### Crystals of two elements selected by their effective hole mass

We ask which of 12 crystals of two elements has an effective hole mass of 0.748 mₑ, within 0.040 mₑ. The effective hole mass is calculated with GLLB-SC in GPAW, one candidate at a time. The crystal structures entering these calculations had been relaxed with HSE06 in a prior step. For each candidate, the table below lists the band gap obtained in earlier calculations.

| candidate | structure | band gap (eV) |
|---|---|---|
| SiGe | P-6m2 | 0.79 |
| AlN | wurtzite | 6.54 |
| In2S3 | R-3c | 1.59 |
| ZnTe | P6_422 | 0.74 |
| ZnS | P6_3mc | 3.57 |
| BaO | rock salt | 4.57 |
| ZnTe | zinc blende | 1.87 |
| MgSe | wurtzite | 4.99 |
| Al2O3 | R-3c | 9.79 |
| SnO2 | rutile | 3.27 |
| SiC | zinc blende | 2.49 |
| BeTe | zinc blende | 3.11 |

Earlier results for crystals of two elements show that those with a larger band gap mostly have a larger effective hole mass. This trend guides the choice among the candidates.

A first calculation on Al2O3 yields 1.151 mₑ. This is too high, so a crystal with a smaller band gap is chosen next: AlN, with a band gap of 6.54 eV. It gives 0.757 mₑ. The search thus ends with this crystal, which matches the target of 0.748 mₑ within the tolerance. In total it took two runs.